### Progress on adjusting biaxial strain in the (110) plane to bring the isotopically pure lattice thermal conductivity at 300 K of SiC (zinc blende) to a target value

Using r2SCAN in VASP, we search for the biaxial strain in the (110) plane that brings the isotopically pure lattice thermal conductivity at 300 K of SiC (zinc blende) to 542.53 W/(m K), accepting any result within 7.00 W/(m K). Only the settings 0, +0.5, +1 and +1.5 % are available for runs.

The first run, at +0.5 %, gives 528.51 W/(m K). That is too low, and one run does not tell us which way to go, so we made a second run at +1 %. It gives 497.60 W/(m K). The value moved the wrong way, so the next setting is 0 %, on the other side, with a result of 562.25 W/(m K). Settings 0 % and +0.5 % sit next to each other and their results enclose the target of 542.53 W/(m K). Neither is close enough to count. The nearer one is +0.5 %, which gave 528.51 W/(m K). Drawing a straight line between the two results, the target would be met at roughly +0.29 %.

All runs mentioned above appear in the table below, in the same order in which they were made.

```
strain (%)  lattice thermal conductivity at 300 K, single isotopes (W/(m K))
0.5                                                                   528.51
1                                                                     497.60
0                                                                     562.25
```